Searching films with (010) faces for a target ionisation energy

Which of these 12 films with (010) faces has an ionisation energy of 2.62 eV, give or take 0.10 eV? We go through them one by one, computing the ionisation energy with PBE in VASP 6.6.1.

From earlier calculations we already know the band gap of each candidate, which is listed here:

| candidate | crystal structure | film | band gap (eV) |
|---|---|---|---|
| Zn2Cd3TeSe4(010) | Cm | 4.3 Å | 2.0 |
| Nb2Se3(010) | P2_1/m | 5.2 Å | 0.3 |
| Al2GaP3(010) | Imm2 | 17.5 Å | 1.2 |
| AlGa2SbAs2(010) | Cm | 4.2 Å | 1.5 |
| Ge4SnTe4S(010) | Cm | 8.4 Å | 0.8 |
| Ba6SiGeI4(010) | Fdd2 | 3.6 Å | 0.5 |
| ZnWO4(010) | P2/c | 5.8 Å | 3.4 |
| AlGa2P2N(010) | Cm | 3.7 Å | 2.2 |
| TaAlN2O(010) | Cc | 12.2 Å | 1.3 |
| Al3InSb2P2(010) | Cm | 4.2 Å | 1.7 |
| AlGa2AsP2(010) | – | 12 Å, As at the surface | 1.1 |
| TaNO(010) | P2_1/c | 5.1 Å | 0.7 |

Among earlier results for films with (010) faces, those with a larger band gap mostly have a higher ionisation energy, so that is what guides the choice here. The first candidate is Ge4SnTe4S(010), with an ionisation energy of 4.81 eV. The value lies above the target. A crystal with a smaller band gap should help, so Ba6SiGeI4(010) (0.5 eV) is next, giving 2.59 eV. So this is the crystal we were looking for.